This example asks at which share of Si replaced by Ge the volume per atom of NiPdIr2Si4 (Pm) equals 15.109 Å³, to within 0.070 Å³. We answer it by calculations in MACE with MACE-MPA-0. Calculations are available only at the following settings: 0, 25, 50, 75 and 100 %.

The first run, at 100 %, gives 15.493 Å³. Since the first run already sat at one end of the range of settings and its value was too high, the remaining candidates all lie on one side of it. Of these, 50 % comes next, and it gives 14.782 Å³.

A straight line through the last two runs reaches the target at about 73 %. The nearest available setting is 75 %, which gives 15.121 Å³. The search therefore ends after three runs, since the result is within the tolerance.